### Searching point defects in crystals that contain carbon for a target substitution energy

Which of 15 point defects in crystals that contain carbon had a substitution energy of 3.855 eV, within 0.300 eV? To find out, we calculated the substitution energy of one candidate at a time, using PET-OMat-S in UPET 0.3.1.

We began by looking up the change in volume per atom of each candidate, which earlier calculations had already provided. These values are collected here.

| candidate | crystal structure | defect | change in volume (%) |
|---|---|---|---|
| Ti2CN | R-3m | Pb-doped, cell of 28 atoms | 3.821 |
| TiSiC2 | P3m1 | Sc-doped, cell of 36 atoms | 1.266 |
| SiC | P6_3mc | W-doped, cell of 32 atoms | 1.720 |
| Hf3Al2WC2 | P3m1 | P-doped, cell of 32 atoms | 2.852 |
| Si2Ge3C | P3m1 | Al-doped, cell of 54 atoms | 0.468 |
| SiGe6C | P3m1 | Ga-doped, cell of 32 atoms | 0.566 |
| ZrTa2C3 | P-3m1 | N-doped, cell of 36 atoms | -0.249 |
| HfNbC2 | P-6m2 | Si-doped, cell of 36 atoms | 2.830 |
| ZrHf7CN7 | Cm | Cl-doped, cell of 32 atoms | 3.087 |
| TiW2CN2 | P-6m2 | Bi-doped, cell of 24 atoms | 4.194 |
| MoSiC2 | P6_3mc | Sb-doped, cell of 32 atoms | 2.975 |
| ZrHfAl4C5 | R3m | Ge-doped, cell of 33 atoms | 0.021 |
| Zr2HfCN2 | P3m1 | Pb-doped, cell of 24 atoms | 3.594 |
| ZrTiCN | P4mm | B-doped, cell of 32 atoms | 0.646 |
| TaVC2 | I4_1/amd | Mn-doped, cell of 32 atoms | -1.446 |

Among point defects in crystals that contain carbon, a larger change in volume per atom had mostly gone together with a higher substitution energy in earlier results. This pattern helped us decide which candidate to try. As the first candidate we took Ge-doped ZrHfAl4C5. The result was 0.689 eV. Too low. We moved to a crystal with a larger change in volume per atom and chose W-doped SiC, at 1.720 %. Its result was 3.774 eV. The value lay within the tolerance, so this crystal was the one, and the search was complete after two runs.